# A target minimum direct gap among crystals that contain lead

The task is to find which of 11 crystals that contain lead has a minimum direct gap of 1.7 eV, give or take 0.1 eV. Each candidate is calculated in turn with rSCAN, using VASP 6.6.1.

The starting point is the formation energy of each candidate, which earlier calculations have already supplied:

| candidate | structure | formation energy (eV/atom) |
|---|---|---|
| HfTiPb2O6 | P4mm | −2.750 |
| Ti2SnPbO6 | R-3 | −2.335 |
| HfPbO3 | P4mm | −2.862 |
| Pb4Se3S | Pm-3m | −0.672 |
| HfTiPb2O6 | P4/mmm | −2.710 |
| ZrTiPb2O6 | P4/mmm | −2.644 |
| BaTi2PbO6 | P4/mmm | −3.013 |
| LiRePb2O6 | Fm-3m | −1.642 |
| ScNbPb2O6 | P4/mmm | −2.483 |
| SnPbBi2O6 | R-3 | −1.410 |
| TaPbNO2 | P4/mmm | −1.775 |

The choice of candidates is guided by what earlier results show for crystals that contain lead: a higher formation energy usually comes with a smaller minimum direct gap.

Starting with TaPbNO2, we find a minimum direct gap of 0.9 eV. This is too low, so the next candidate should have a lower formation energy: ScNbPb2O6, with −2.483 eV/atom. It gives 1.7 eV. With this, the target of 1.7 eV is met within the tolerance, and the search among the crystals is over.